## Determination of the strain along [11-20] under uniaxial stress that gives Se (P3_221) a prescribed minimum direct gap

This entry determines the strain along [11-20] under uniaxial stress at which Se (P3_221) attains a minimum direct gap of 0.440 eV, within a tolerance of 0.008 eV. The calculations use PBE+D3(BJ) and were run in Quantum ESPRESSO. The available settings are restricted to -1.5, 0, +1.5 and +3 %, and no intermediate values can be computed.

The initial run is made at +1.5 %. It gives 0.547 eV. The result lies above the target. To establish which way to move, a second run is made at 0 %, yielding 0.510 eV. According to a straight line through the last two points, the target lies at about -2.8 %. Of the available settings, -1.5 % is nearest. It yields 0.442 eV. This value lies within the tolerance, so no further runs are needed.